This memo describes a search for the pressure at which LaAgO3 (cubic perovskite) has a lattice parameter a of 3.9708 Å, within 0.0060 Å. Each run is a calculation with r2SCAN in VASP 6.6.1. Calculations can be run only at the following settings: 0, 5, 10 and 15 GPa.

At 0 GPa, the first calculation gives 4.0601 Å.

The value so far is too high. Since pressure usually shortens the lattice parameters, the next run moves to 10 GPa, which gives 3.9886 Å.

The result moved toward the target but did not reach it. Continuing in the same direction, the run at 15 GPa gives 3.9587 Å.

The target of 3.9708 Å falls between the results of neighbouring settings 10 GPa and 15 GPa. Neither of these is within the tolerance, and there is no setting in between, so the search stops here. The closer of the two is 15 GPa, with 3.9587 Å. On a straight line between the two results, 3.9708 Å would be reached at about 13.0 GPa.